The biaxial strain in the (10-10) plane at which BiFeO3 (R3c) attains a specified band gap

At which biaxial strain in the (10-10) plane does the band gap of BiFeO3 (R3c) reach 3.464 eV, within 0.009 eV? This is determined here through HSE06 calculations in the unnamed code. Calculations are available only at the following settings: -2, -1, 0, +1 and +2 %.

At -2 %, the initial calculation yields 3.436 eV.
An extreme setting was used for the first run, and the resulting value fell short of the target. The remaining settings all lie on one side of it. Of these, -1 % came next and gave 3.481 eV.
The search ends without a suitable setting. Settings -2 % and -1 % are adjacent and bracket the target of 3.464 eV, but both results fall outside the tolerance. Of the two, -1 % comes closest, at 3.481 eV. A straight line between them would meet the target near -1.4 %.